Among 14 crystals of space group Pmm2, one with a shear modulus of 224 GPa to within 7 GPa is sought. Each candidate in turn is calculated with PBE in VASP.

Previous calculations provide the mean nearest-neighbour distance for all candidates.

| candidate | mean nearest-neighbour distance (Å) |
|---|---|
| TaNbN2 | 2.2279 |
| ZnSnAsP | 2.4682 |
| AlGaIn2Sb4 | 2.7527 |
| Al3InSb4 | 2.7156 |
| MgCd2HgSe4 | 2.6448 |
| Be2Cd2TeSe3 | 2.4097 |
| CaCdAsI | 2.7836 |
| PtIrW2 | 2.7559 |
| Al5GaAs5P | 2.4501 |
| Al3BAs2P2 | 2.3060 |
| GaIn3Sb3P | 2.7169 |
| AlGaIn2As4 | 2.5626 |
| Al2GaInSb4 | 2.7139 |
| AlGaIn2P4 | 2.4438 |

For crystals of space group Pmm2, previous results indicate that the shear modulus is mostly lower where the mean nearest-neighbour distance is larger. The search uses this to select candidates. The calculation for the first candidate, MgCd2HgSe4, yields 15 GPa. The value falls short of the target, so the search moves to a smaller mean nearest-neighbour distance, taking TaNbN2 (2.2279 Å). Its result is 228 GPa. It is thus the crystal that was looked for.